This search covers 10 films that contain arsenic. The aim is an ionisation energy of 5.7 eV, within 0.1 eV, calculated with PBE+D3(BJ) in VASP, one crystal after another. The structures come from an earlier relaxation with PBEsol, a different method from the one used here. Earlier calculations supply the band gap of the candidates. They appear in the following table.

| candidate | crystal structure | film | band gap (eV) |
|---|---|---|---|
| Ga5As3P2(11-20) | R3m | 7.9 Å | 1.047 |
| Al2GaSb2As(100) | Imm2 | 4.2 Å | 1.467 |
| Ga2In3SbAs4(100) | Imm2 | 4.2 Å | 0.972 |
| GaInAs2(11-20) | R3m | 8.3 Å | 1.036 |
| Ga2BSb2As(100) | Imm2 | 4.0 Å | 0.860 |
| AlGa2As3(11-20) | P3m1 | 6.0 Å | 0.229 |
| Ga2In3As2P3(11-20) | R3m | 8.2 Å | 1.199 |
| AlInAsP(11-20) | P3m1 | 4.1 Å | 2.024 |
| GaAs(110) | zinc blende | 8.0 Å | 0.981 |
| Al2BiAs(11-20) | R3m | 4.2 Å | 1.502 |

Within films that contain arsenic, earlier results show that a larger band gap mostly means a higher ionisation energy. The search relies on this rule for these crystals only.

We begin the search at GaInAs2(11-20), which yields 4.9 eV. We need a higher value and turn to AlInAsP(11-20), with a larger band gap of 2.024 eV. It returns 5.7 eV. That matches 5.7 eV, and the search ends with this crystal after two runs.